**Selection of a crystal by effective hole mass from crystals that contain nitrogen**

Calculations with LDA in CP2K are made for one candidate at a time, to find which of 13 crystals that contain nitrogen has an effective hole mass of 1.076 mₑ within 0.030 mₑ. Earlier calculations give the following values of the band gap for the candidates.

```json
[
  {"candidate": "AlGa4In3N8", "structure": "Pm", "band gap (eV)": 0.855},
  {"candidate": "ZrSi3Ge2N8", "structure": "Pm", "band gap (eV)": 2.485},
  {"candidate": "Al2GaBN4", "structure": "Pm", "band gap (eV)": 3.981},
  {"candidate": "ScInN2", "structure": "P-4m2", "band gap (eV)": 1.324},
  {"candidate": "YSc2In2N5", "structure": "R3m", "band gap (eV)": 1.134},
  {"candidate": "Al7As2P3N2", "structure": "Cm", "band gap (eV)": 0.855},
  {"candidate": "ScAlN2", "structure": "Pca2_1", "band gap (eV)": 1.151},
  {"candidate": "InBN2", "structure": "P3m1", "band gap (eV)": 0.928},
  {"candidate": "Ge2SiN4", "structure": "P2_1/m", "band gap (eV)": 3.467},
  {"candidate": "Mg2SiSnN4", "structure": "I-4", "band gap (eV)": 2.560},
  {"candidate": "ScIn2BN4", "structure": "Cm", "band gap (eV)": 0.750},
  {"candidate": "Sc5AlN6", "structure": "P31m", "band gap (eV)": 0.508},
  {"candidate": "AlGaB2N4", "structure": "P3m1", "band gap (eV)": 3.569}
]
```

The choice is guided by earlier results for crystals that contain nitrogen, in which those with a larger band gap mostly have a larger effective hole mass.

The first candidate is Ge2SiN4, for which an effective hole mass of 1.220 mₑ is obtained. The value lies above the target. The next candidate, Mg2SiSnN4, has a smaller band gap (2.560 eV) and yields 1.058 mₑ. The target is met by this crystal, so no further candidates are examined.